Here we search for the biaxial strain in the (100) plane at which the band gap of Al2GaIn2P5 (Cm) equals 1.52 eV to within 0.02 eV, using optB88-vdW in SIESTA. The crystal structures used here had been relaxed beforehand with PBEsol. The settings we can compute are limited to 0, +0.75, +1.5 and +2.25 %.

The starting point is +0.75 %, with a result of 1.63 eV. This is above the target, and one point is not enough to show which way to move. A second run at 0 % gives 1.64 eV. This went in the wrong direction, so we switch to +1.5 % on the other side, which gives 1.57 eV. Drawing a straight line through the last two results puts the target at about +2.57 %. We run at +2.25 %, the closest setting available, and get 1.45 eV. This one does not resolve. The target, 1.52 eV, falls between the results for the neighbouring settings +1.5 % and +2.25 %, and both are outside the tolerance. +1.5 % is the closer of the two, giving 1.57 eV. A straight-line estimate places the target at about +1.81 %.